**Which biaxial strain in the (001) plane gives Si (diamond) the minimum direct gap we want**

So for Si (diamond), we're looking for the biaxial strain in the (001) plane where the minimum direct gap comes out at 2.98 eV, within 0.01 eV. The runs are G0W0@PBE, done in VASP. One thing to know: the crystal structures came from an earlier relaxation with PBEsol. Runs are possible at -3.6, -2.4, -1.2 and 0 %. That's the full list.

The first run is at −1.2 %, and it gives 3.11 eV. The value is too high. To see which way it moves, we need a second run. At 0 % it's 3.18 eV. Put a straight line through those two points. The target sits at roughly −3.4 %. We run −3.6 %, the nearest setting, and get 2.98 eV. Close enough to 2.98 eV. We can stop.